The pressure is to be found at which Ti (bcc) has a mean nearest-neighbour distance of 2.810 Å, within 0.007 Å. Calculations are done with PBE in VASP. Calculations are possible at 0, 5, 10 and 20 GPa and at no other setting.

At 20 GPa, the first result is 2.679 Å. So far the result is too low. It is known that pressure usually brings the atoms closer together. The next setting was therefore 10 GPa, which gave 2.739 Å.

A linear estimate from the last two runs puts the target near −1.8 GPa. The closest setting available is 0 GPa, which gives 2.814 Å. This result lies within the tolerance, so no further runs are needed. Total: three runs.